The question here is at which biaxial strain in the (100) plane the in-plane stress of TiO2 (P4_2/mnm) reaches 9.92 GPa, within 1.00 GPa. Calculations with r2SCAN in the unnamed code are used to answer it. Within this work, runs are possible at -3, -1.5, +1.5 and +3 % and at no other settings.

Starting at −3 %, the calculation gives −10.26 GPa. It is known that more stretching needs more tensile stress. With the present value too low, the next run therefore uses −1.5 %, which yields −5.07 GPa.

From a straight line through the last two points, about +2.8 % should reach the target. Running at the nearest setting, +3 %, gives 10.49 GPa. With this value inside the tolerance, the search is complete after three runs.